Matching a target density within crystals of space group P2_1/m that contain oxygen

Among 16 crystals of space group P2_1/m that contain oxygen, I want one whose density is 4.7 g/cm³, within 0.2 g/cm³. I run PBE in Quantum ESPRESSO, one candidate after another. The mean atomic mass of each candidate is already known:

| candidate | mean atomic mass (u) |
|---|---|
| ZrHfO4 | 56 |
| TaVO5 | 45 |
| LaBO3 | 40 |
| MgGeO2 | 32 |
| Mg3ZnO4 | 25 |
| HfSnO4 | 60 |
| LaAsO3 | 52 |
| TiVO4 | 27 |
| PbSO3 | 57 |
| TaNbO5 | 51 |
| LaSbO3 | 62 |
| LaLuO3 | 72 |
| LaYO3 | 55 |
| NaHO | 13 |
| Y2O3 | 45 |
| SrSO3 | 34 |

Earlier results for crystals of space group P2_1/m that contain oxygen show that those with a higher mean atomic mass mostly have a higher density. I use this to choose candidates.

1. The first calculation, for LaLuO3, gives 8.3 g/cm³.
2. Too high. Moving to a lower mean atomic mass, the next choice is TaVO5 (45 u), which yields 5.6 g/cm³.
3. A straight line through the last two results puts the target at a mean atomic mass of about 36 u. Of those left, SrSO3 comes nearest, at 34 u. It gives 3.8 g/cm³.
4. A linear estimate gives a mean atomic mass of about 40 u. Among the remaining candidates, LaBO3 is closest with 40 u. It gives 5.0 g/cm³.

I found no match. From the results so far and the rule behind the search, the crystal I want should have a mean atomic mass between 34 u and 40 u, but none of the untried candidates falls in that range. The closest was LaBO3, at 5.0 g/cm³.